Finding the right biaxial strain in the (010) plane for a chosen mean nearest-neighbour distance in Al2Ga2SbAs3 (Cm)

The goal is a mean nearest-neighbour distance of 2.5235 Å for Al2Ga2SbAs3 (Cm), give or take 0.0010 Å. The question is what biaxial strain in the (010) plane gets there. We use MACE-MPA-0 calculations in MACE to find out. Runs were possible at a fixed set of settings only. These were 0, +0.75, +1.5 and +2.25 %.

The first run is at 0 %. It gives 2.5020 Å. It is known that stretching a crystal usually moves its atoms apart. With the value too low, the search turns to +0.75 %. The result there is 2.5104 Å. A linear estimate puts the target at roughly +1.92 %. We try +2.25 %, the nearest setting, and get 2.5239 Å. That is within the tolerance, and the search ends.

Below is a list of every run, from first to last.

| strain (%) | mean nearest-neighbour distance (Å) |
|---|---|
| 0 | 2.5020 |
| 0.75 | 2.5104 |
| 2.25 | 2.5239 |